Which pressure brings the minimum direct gap of BeTe (zinc blende) to 3.213 eV, give or take 0.007 eV? Runs with PBEsol+SOC in GPAW settle it. All geometries had first been relaxed with PBEsol, a different method from the one used here. The available runs cover 0, 2, 4 and 6 GPa and nothing in between.

At 4 GPa, the first calculation yields 3.160 eV.
The result lies below the target, and one run cannot tell whether to raise or lower the setting. A second run at 6 GPa probes this and gives 3.131 eV.
A linear estimate based on the last two runs lands at about 0.3 GPa, so the next run uses 0 GPa, the nearest available setting. It gives 3.225 eV.
Since the target falls between the values at 0 GPa and 4 GPa, we try 2 GPa, which sits between them, and get 3.192 eV.
The result for 0 GPa and the result for 2 GPa lie on either side of 3.213 eV, and these two settings are neighbours, so nothing in between is available. Neither value is within the tolerance. The closest is 3.225 eV, obtained with 0 GPa, and a straight line between the two results reaches the target at about 0.7 GPa.